## Searching crystals of space group Cm that contain oxygen for a target density

We are looking for a crystal among 11 crystals of space group Cm that contain oxygen whose density is 7.730 g/cm³, give or take 0.100 g/cm³. Each candidate is calculated separately with PBEsol in VASP.

The following table gives the known mean atomic mass for each candidate.

| candidate | mean atomic mass (u) |
|---|---|
| NaLaMnMoO6 | 41 |
| K8Ta5Nb3O24 | 47 |
| MgZn3O4 | 36 |
| Si8N8O3 | 20 |
| SnO2 | 50 |
| Ta3Au2AsO13 | 64 |
| BaTiO3 | 47 |
| SnO | 67 |
| KTaO3 | 54 |
| Al3GaO6 | 25 |
| Mg3Zn5O8 | 33 |

Earlier results for crystals of space group Cm that contain oxygen show that those with a higher mean atomic mass mostly have a higher density. We use this to guide the choice.

The first candidate is NaLaMnMoO6, and its density comes out as 6.115 g/cm³. Since the result is too low, the next candidate should have a higher mean atomic mass. We take KTaO3 (54 u) and get 6.998 g/cm³. A straight line through the last two results puts the target at a mean atomic mass of about 65 u. Among the remaining candidates, Ta3Au2AsO13 comes nearest (64 u), and it gives 7.736 g/cm³. With this result, the crystal we were after has been found.